Which of 14 crystals that contain scandium has a mean nearest-neighbour distance of 2.29 Å, to within 0.04 Å? I answer it with PET-OMat-S in UPET, one candidate after another. The mean atomic mass is known for all candidates, as listed below.

```
candidate   structure  mean atomic mass (u)
ScTaB2         Pmn2_1                  61.9
Sc5Ge3       P6_3/mcm                  55.3
Sc2AlGaO6          Cm                  28.3
Sc4Ga2PtIr       R-3m                  88.3
Sc4Al3N7           Cm                  25.6
Sc2GaN3          C2/m                  33.6
Sc2AlFeO6       Fm-3m                  26.9
ScAl        CsCl type                  36.0
ScInN2           Cmmm                  46.9
ScZr2InN4        Cmmm                  49.8
ScAl            Fd-3m                  36.0
MgScGe2          Amm2                  53.6
Sc3AlInN5        Cmcm                  34.7
ScAl2GaO6       P-3m1                  26.5
```

The choice follows a trend from earlier results for crystals that contain scandium: a higher mean atomic mass mostly comes with a larger mean nearest-neighbour distance. First comes ScAl2GaO6. Its mean nearest-neighbour distance is 1.92 Å. Too low, so I move to a higher mean atomic mass. ScInN2 has 46.9 u and comes out at 2.28 Å. It falls within the tolerance, so this crystal is the one, found after two runs.